Screening bismuth-doped crystals by change in volume per atom

We calculate the change in volume per atom of 10 bismuth-doped crystals one after another, with PBEsol in the unnamed code, until one lands within 0.10 % of 0.46 %.

Earlier calculations give the distance to the site's neighbours of each candidate:

<table>
<tr><th>candidate</th><th>crystal structure</th><th>defect</th><th>mean distance to neighbours (Å)</th></tr>
<tr><td>HfTi3O8</td><td>Cm</td><td>Bi-doped, cell of 36 atoms</td><td>2.18</td></tr>
<tr><td>MgSiO3</td><td>Cmcm</td><td>Bi-doped, cell of 30 atoms</td><td>2.29</td></tr>
<tr><td>Si2Ge3Sn</td><td>P3m1</td><td>Bi-doped, cell of 24 atoms</td><td>2.71</td></tr>
<tr><td>Sn3PbTe4</td><td>Cmmm</td><td>Bi-doped, cell of 32 atoms</td><td>3.14</td></tr>
<tr><td>BaScCuSe3</td><td>Cmcm</td><td>Bi-doped, cell of 36 atoms</td><td>2.61</td></tr>
<tr><td>Sn4Pb2Se3S3</td><td>Pm</td><td>Bi-doped, cell of 24 atoms</td><td>3.06</td></tr>
<tr><td>GeSn4Te4Se</td><td>Cm</td><td>Bi-doped, cell of 30 atoms</td><td>3.16</td></tr>
<tr><td>Hf2SiC</td><td>Pmn2_1</td><td>Bi-doped, cell of 32 atoms</td><td>2.96</td></tr>
<tr><td>Hf3N4</td><td>I-43d</td><td>Bi-doped, cell of 28 atoms</td><td>2.43</td></tr>
<tr><td>MnCo2Sn</td><td>Heusler</td><td>Bi-doped, cell of 32 atoms</td><td>2.59</td></tr>
</table>

The choice follows a trend seen in earlier results for bismuth-doped crystals. Those with a larger distance to the site's neighbours mostly have a smaller change in volume per atom.

The first candidate is Bi-doped MgSiO3, with a change in volume per atom of 24.88 %. Since the value is too high, we choose Bi-doped GeSn4Te4Se, whose distance to the site's neighbours is larger at 3.16 Å. Its result is 0.08 %. The last two results, joined by a straight line, call for a distance to the site's neighbours near 3.15 Å. Among the candidates left, Bi-doped Sn3PbTe4 at 3.14 Å comes nearest and gives 0.46 %. The value falls within the tolerance, which makes this the crystal the search looks for.